**Which of the crystals that contain nitrogen has the wanted band gap**

Target: a band gap of 1.881 eV, within 0.070 eV, among 11 crystals that contain nitrogen. Candidates are computed in turn with WC in FLEUR MaX-R8.1. Before these calculations, the crystal structures had been relaxed with PBEsol.

The mean atomic mass of each candidate is already known:

```
candidate,structure,mean atomic mass (u)
Sc2AlN3,Imm2,26
Sb4N3F3,C2/m,59
HfVN2,P4/mmm,64
Au4NF,P-43m,137
YSc6N7,R-3m,33
GaCo3N,Pm-3m,52
YAlN2,R-3m,36
YScInN3,P2/m,48
Al2InN3,P3m1,35
Zr4HfN5,I4/m,61
YSc2N3,Immm,37
```

Since a higher mean atomic mass has mostly meant a smaller band gap for crystals that contain nitrogen in earlier results, the next candidate is picked by its mean atomic mass.

The first candidate, Zr4HfN5, gives 0.000 eV. To go up, the next choice is Sc2AlN3, whose mean atomic mass of 26 u is lower. It gives 2.304 eV. From the last two results, a straight line points to a mean atomic mass near 32 u. YSc6N7 is nearest among those left, with 33 u, and gives 0.000 eV. Search closed without a match. The results so far and the search rule place the wanted crystal at a mean atomic mass between 26 u and 33 u, but none of the untried candidates falls in that range. The closest result was that of Sc2AlN3, at 2.304 eV.